Using SIESTA 5.4.2 and PBEsol, the band gap of 15 crystals that contain gallium is calculated one candidate at a time until a value of 1.9 eV within 0.1 eV is found. The geometries used here were obtained from an earlier relaxation with r2SCAN.

The mean atomic mass is already known for each candidate and is listed below.

| candidate | structure | mean atomic mass (u) |
|---|---|---|
| Ga2PN | Pmc2_1 | 46 |
| Ga7As6P | R3m | 69 |
| AlGa8Ni6 | R-3 | 62 |
| Y2ScGa2InN6 | Cm | 47 |
| VGaO2 | R-3m | 38 |
| ScAl2Ga3N6 | P-4m2 | 33 |
| GaIn5Sb6 | P3m1 | 115 |
| Ga3AlN4 | P3m1 | 37 |
| ScGaO3 | Pnma | 33 |
| Ga2InSb2As | Cm | 95 |
| YSc2Ga2InN6 | Cm | 43 |
| GaMo3 | Pm-3n | 89 |
| GaIn3P4 | Cm | 67 |
| LiGaO2 | Pna2_1 | 27 |
| GaN | R3m | 42 |

Among crystals that contain gallium, a higher mean atomic mass has mostly gone with a smaller band gap in earlier results. The choice of candidate is guided by this.

For Ga2PN, the first candidate, a band gap of 0.2 eV is obtained.

As the last value lies below the target, LiGaO2, with a lower mean atomic mass of 27 u, follows. It yields 3.3 eV.

A linear estimate from the last two results places the target at a mean atomic mass near 36 u. The closest remaining candidate is Ga3AlN4, at 37 u, which yields 2.3 eV.

A straight line through the last two results puts the target at a mean atomic mass of about 41 u. Of the remaining candidates, GaN comes nearest (42 u) and gives 1.9 eV.

The crystal sought is thereby found, and no further candidates are examined.